The question was which of 13 crystals of space group Pmm2 had a longitudinal speed of sound of 3.800 km/s, within 0.090 km/s. We calculated the longitudinal speed of sound one candidate at a time, with PET-OMat-S in UPET.

The table shows the volume per atom of the candidates, as found in earlier calculations.

| candidate | volume per atom (Å³) |
|---|---|
| MnPdS2 | 19.299 |
| CuIrWMo | 14.562 |
| Mn2CoNi | 10.595 |
| HfTaNb2N4 | 11.042 |
| TiTaMo2Si4 | 15.211 |
| LiScTeS | 22.718 |
| In3Cu4Sn | 18.250 |
| Fe2Co2Ni3Pd | 11.610 |
| Co4Cu5Pt3 | 12.728 |
| MnFeNiPd | 13.076 |
| Ga6As4PN | 20.902 |
| Co3Ni2Ru3 | 11.769 |
| NiPd2Rh | 14.016 |

Earlier results for crystals of space group Pmm2 showed a pattern. Those with a larger volume per atom mostly had a lower longitudinal speed of sound. This guided the choice. The first candidate was MnFeNiPd. Its longitudinal speed of sound came out as 5.090 km/s. This was too high. We picked MnPdS2, with a larger volume per atom of 19.299 Å³. The result was 3.815 km/s. This was the one. It met the target of 3.800 km/s, and the search ended after two runs.